# Finding a crystal with a set ionisation energy among films with (11-20) faces

The task is to pick out, from 11 films with (11-20) faces, a crystal whose ionisation energy is 4.8 eV within 0.1 eV. Candidates are run one after another with r2SCAN in the unnamed code. These calculations use geometries relaxed earlier with PBEsol. Previously calculated band gap per candidate:

| candidate | crystal structure | film | band gap (eV) |
|---|---|---|---|
| In4As2PN(11-20) | R3m | 6.1 Å | 0.80 |
| Zn4Se3S(11-20) | R3m | 5.9 Å | 2.45 |
| Sn(11-20) | R-3 | 7.0 Å, H-capped | 0.99 |
| GaInAs2(11-20) | R3m | 6.2 Å | 0.53 |
| Si3GeSnC3(11-20) | R3m | 6.7 Å | 0.40 |
| AlInAs2(11-20) | R3m | 4.2 Å | 2.02 |
| MgZnO2(11-20) | P3m1 | 8.2 Å | 2.46 |
| Si2GeC(11-20) | R3m | 3.4 Å | 0.81 |
| ZnHgSeS(11-20) | R3m | 12.2 Å | 1.31 |
| Mg2Zn3S5(11-20) | R3m | 5.8 Å | 3.39 |
| SiGe2C(11-20) | P3m1 | 8.8 Å | 0.15 |

For films with (11-20) faces, a larger band gap has mostly gone with a higher ionisation energy in earlier results. This guides the choice here.

First candidate: Zn4Se3S(11-20), ionisation energy 6.0 eV. Result above target. Next candidate SiGe2C(11-20), whose band gap of 0.15 eV is smaller. It gives 4.6 eV. The last two results, joined by a straight line, meet the target at a band gap of about 0.48 eV. Of the remaining crystals, GaInAs2(11-20) (0.53 eV) is closest. It gives 5.2 eV. A straight line through the last two results puts the target at a band gap of about 0.28 eV. Nearest of those left is Si3GeSnC3(11-20), at 0.40 eV, and it gives 4.7 eV. This crystal meets the target of 4.8 eV. Search ended after four runs.